This section concerns the pressure needed for the band gap of NaYS2 (R-3m) to reach 2.027 eV, within a tolerance of 0.004 eV. I ran LDA calculations in FLEUR at successive settings. For the geometries, I used structures relaxed beforehand with a different method, PBEsol. Calculations can be carried out only at the following settings: 0, 0.5, 1 and 2 GPa.

The initial calculation at 2 GPa resulted in 1.987 eV. My first run, at an end of the range of settings, fell short of the target. With every remaining setting on one side of it, I continued with 0.5 GPa and obtained 2.051 eV. From a linear estimate through the last two points, the target should lie at roughly 1.06 GPa. I chose 1 GPa as the nearest available setting, which gave 2.029 eV. The result agrees with the target within the tolerance, and the search was complete after three runs.

The complete sequence of runs described above is listed in the following table.

\begin{tabular}{lr}
\hline
pressure (GPa) & band gap (eV) \\
\hline
2 & 1.987 \\
0.5 & 2.051 \\
1 & 2.029 \\
\hline
\end{tabular}